The target was a minimum direct gap of 0.58 eV for InTe (C2/m), within 0.01 eV, reached by varying the biaxial strain in the (001) plane. The calculations used r2SCAN+D3(BJ) in VASP. All structures were taken from prior relaxations with PBE+D3(BJ). Runs were possible only at -4.5, -3, -1.5 and 0 %.

The first run, at 0 %, gave 0.47 eV. Run 1, at the end of the range, fell short of the target. The search therefore continued on the one remaining side with -1.5 %, which gave 0.50 eV. The last two results, joined by a straight line, pointed to about -5.5 %. The nearest setting was -4.5 %, which gave 0.71 eV. A straight line through the last two runs reached the target at about -2.6 %. The nearest available setting, -3 %, gave 0.58 eV. The tolerance was met at this point, and the search for 0.58 eV was complete.

The runs were carried out in the following order.

```
strain (%)	minimum direct gap (eV)
0	0.47
-1.5	0.50
-4.5	0.71
-3	0.58
```